Pressure required for a target lattice parameter c in LiHf2InO6 (Pmm2)

Calculations with PBEsol in VASP are used to find the pressure at which LiHf2InO6 (Pmm2) has a lattice parameter c of 4.908 Å, within 0.020 Å. Calculations can be carried out at 0, 3, 6 and 12 GPa and at no other settings.

At 0 GPa, a value of 4.967 Å is obtained in the first run. Because pressure usually shortens the lattice parameters, and the value so far is too high, the search was moved to 3 GPa. A value of 4.859 Å was found. Between the adjacent settings 0 GPa and 3 GPa the result passes 4.908 Å, but neither run is within the tolerance. The search therefore ends with no setting found. 4.859 Å, for 3 GPa, is the closest value, and a straight line between the two results reaches 4.908 Å at about 1.6 GPa.